This memo describes a search among 12 films with (001) faces for one with an electron affinity of 0.964 eV, within 0.100 eV. Candidates are calculated one by one with PBE0@PBE in GPAW. The crystal structures used here had previously been relaxed with PBEsol. The candidates and their band gap, as obtained in earlier calculations, are listed in the table below.

\begin{tabular}{lrrr}
\hline
candidate & crystal structure & film & band gap (eV) \\
\hline
LaSbO4(001) & Pbcn & 7.7 Å & 4.7 \\
ZnO(001) & rock salt & 6.4 Å & 3.2 \\
Si5S2O8(001) & – & 9 Å, S at the surface & 5.0 \\
CsBSe3(001) & P2\_1/c & 8.9 Å & 3.4 \\
ZrHfO4(001) & P2\_1 & 10.4 Å & 5.2 \\
AgCl(001) & rock salt & 10.9 Å & 3.3 \\
SiO2(001) & – & 9 Å, O at the surface & 6.3 \\
GeSnO4(001) & P-42\_1m & 18.3 Å & 2.5 \\
LaNbO4(001) & I4\_1/a & 8.6 Å & 6.7 \\
MgGeO3(001) & C2/c & 5.1 Å & 5.4 \\
Mg3Zn2O5(001) & Immm & 7.5 Å & 3.4 \\
RbSO2F(001) & P2\_1/m & 6.8 Å & 6.9 \\
\hline
\end{tabular}

Earlier results for films with (001) faces show that those with a larger band gap mostly have a smaller electron affinity. This guides the choice of the next candidate.

The search begins with GeSnO4(001). Its electron affinity is calculated as 5.074 eV. The result lies above the target, so RbSO2F(001) is taken next because of its larger band gap of 6.9 eV. It gives 0.913 eV. This crystal meets the target of 0.964 eV within the tolerance and is the one sought.